The task is to pick from 14 sheets that contain chlorine the one whose ionisation energy is 8.059 eV, to within 0.090 eV. Each candidate in turn is calculated with rev-vdW-DF2, using VASP.

Earlier calculations give the band gap of each candidate:

| candidate | form | band gap (eV) |
|---|---|---|
| Ni2BrCl3 | single layer | 0.74 |
| ScFeCl6 | single layer | 0.64 |
| Cr3AlCl4O4 | single layer | 0.88 |
| MnNi2Cl6 | single layer | 0.51 |
| TiNiCl6 | 2 layers | 1.19 |
| Cd3Br4Cl2 | 2 layers | 3.04 |
| GeSnPCl | 2 layers | 1.00 |
| In2SbCl | single layer | 0.92 |
| CaCl2 | 5 layers | 5.21 |
| CdCl2 | 3 layers | 3.51 |
| BiClO | 2 layers | 2.64 |
| CrCl3 | 2 layers | 1.69 |
| MnSnCl6 | single layer | 1.16 |
| FeCl3 | 2 layers | 0.23 |

Among sheets that contain chlorine, those with a larger band gap mostly have a higher ionisation energy, according to earlier results. The search follows this. First comes GeSnPCl, with a result of 5.744 eV. That is too low. So we take a crystal with a larger band gap: CaCl2, at 5.21 eV. It gives 7.999 eV. This crystal fits. No further candidate is needed.